The question is at which number of layers the ionisation energy of ZrS2 (CdI2 type) reaches 6.912 eV, to within 0.003 eV. Calculations with GPAW at the HSE06@PBE level are used to answer it. The crystal structures had previously been relaxed with PBE+D3(BJ). Calculations are, however, available only at 1, 2, 3 and 5 layers, so the answer must be drawn from these settings alone.

Starting at 3 layers, one obtains 6.902 eV.

To learn how the value responds, a second calculation is carried out at 2 layers, the first having come out too low. It yields 6.910 eV.

With the target met to within the tolerance, nothing further is required.